Finding the pressure that gives PbS (CsCl type) a chosen volume per atom

Using r2SCAN in VASP 6.6.1, we search for the pressure that gives PbS (CsCl type) a volume per atom of 22.1 Å³, within 0.1 Å³. The choice is limited to 0, 1.5, 3 and 6 GPa, because runs were possible only at these settings.

A first run at 0 GPa results in 24.1 Å³.

Up to this point the value was too high. It is known that pressure lowers the volume per atom, so the search moved to 1.5 GPa and obtained 23.5 Å³.

A straight line through the last two runs reaches the target at about 5.0 GPa. The nearest available setting is 6 GPa, which gives 22.1 Å³.

The result lies close enough to 22.1 Å³ to count as a match, and the search stopped here.

The complete set of runs, in the order in which they were made, is shown in the table below.

| pressure (GPa) | volume per atom (Å³) |
|---|---|
| 0 | 24.1 |
| 1.5 | 23.5 |
| 6 | 22.1 |